Finding the biaxial strain in the (11-20) plane that gives MgCdSeS (P3m1) a chosen band gap

At which biaxial strain in the (11-20) plane does the band gap of MgCdSeS (P3m1) come to 1.65 eV, within 0.01 eV? Calculations with rSCAN in VASP answer this. All calculations start from structures that had already been relaxed with PBE. Runs are available only at the following settings: 0, +0.5, +1 and +1.5 %.

Starting at +1.5 %, the calculation gives 1.60 eV. A first run at the edge of the range gave too low a value. There is nothing further out to try, so the search moves inward to +0.5 %, which yields 1.70 eV. A linear estimate from the last two runs points to about +1.00 %. The run is made at +1 %, the nearest available setting, and yields 1.65 eV. That is within the tolerance, so the search ends here.